At which pressure does the longitudinal speed of sound of BaS (rock salt) come to 4.67 km/s, within 0.02 km/s? Calculations with PBEsol in Quantum ESPRESSO 7.5 answer this. Runs are possible at 0, 2, 4 and 6 GPa only.

The first run, at 0 GPa, gives 4.31 km/s. The first result, from a setting at the end of the range, lies below the target. The remaining settings all lie on one side, and the search picks 4 GPa from them. This run returns 4.66 km/s. The value falls within the tolerance of the target, which ends the search.